The question is which of 13 crystals of space group P-6m2 has an elastic constant C12 of 117.28 GPa, to within 9.00 GPa. The elastic constant C12 is calculated for one candidate at a time with MACE at the MACE-MPA-0 level.

From earlier work, the mean nearest-neighbour distance is available for each of the candidates, and is collected in the following table.

```
candidate     mean nearest-neighbour distance (Å)
Mn4Bi3As                                     2.74
CaZnO2                                       2.18
V3Fe3Sn2                                     2.53
Nb4MoC2N3                                    2.22
Fe3Ni3Sn2                                    2.54
TbInAs                                       2.91
Ag3Au3Sn2                                    2.99
Zr3MoN4                                      2.26
NiPdRu2Si2                                   2.42
ScAl2Sb3                                     2.86
Ba2Zr2Te3Se3                                 2.99
Ta3Mn3Sn2                                    2.81
Ti6CoCu                                      2.69
```

Earlier results for crystals of space group P-6m2 show that those with a larger mean nearest-neighbour distance mostly have a lower elastic constant C12, and this guides the choice of candidate.

The first candidate is Nb4MoC2N3, whose elastic constant C12 comes out at 271.88 GPa.

This is too high, so a crystal with a larger mean nearest-neighbour distance is taken next: Mn4Bi3As, whose mean nearest-neighbour distance is 2.74 Å. It gives 44.36 GPa.

Of the candidates not yet calculated, Fe3Ni3Sn2, with a mean nearest-neighbour distance of 2.54 Å, lies nearest to the linear estimate of 2.57 Å. It gives 108.95 GPa.

The target of 117.28 GPa is matched to within the tolerance, and the search among the crystals stops here.